Biaxial strain in the (001) plane required for a target minimum direct gap in Si11Sn (Cm)

The question considered is which biaxial strain in the (001) plane brings the minimum direct gap of Si11Sn (Cm) to 0.53 eV, with a tolerance of 0.01 eV. It is answered by rSCAN calculations in VASP. The geometries used here were obtained from an earlier relaxation with PBEsol. Results exist for the settings -1.5, 0, +1.5 and +3 % only. Intermediate settings were not computed.

A first calculation at 0 % gives 0.55 eV.

The value is higher than required. A second run, at +1.5 %, is needed to see which way it changes, and it gives 0.53 eV.

This is within the tolerance, and the search ends here.